For SrO (rock salt), we look for the biaxial strain in the (111) plane giving a maximum zone-centre phonon frequency without LO shift of 198.3 cm⁻¹, accepting results within 0.8 cm⁻¹. The calculations use PBEsol in VASP 6.6.1. Runs are possible at -1, -0.5, 0, +0.5 and +1 % and at no other setting.

The first run, at 0 %, gives 206.1 cm⁻¹. The result exceeds the target. To establish the direction, a further run is made at +0.5 %, returning 202.2 cm⁻¹. Drawing a straight line through the two most recent points suggests about +1.00 %. The closest setting that can be used is +1 %, yielding 198.3 cm⁻¹. The result is close enough to 198.3 cm⁻¹, and the search stops here after three runs.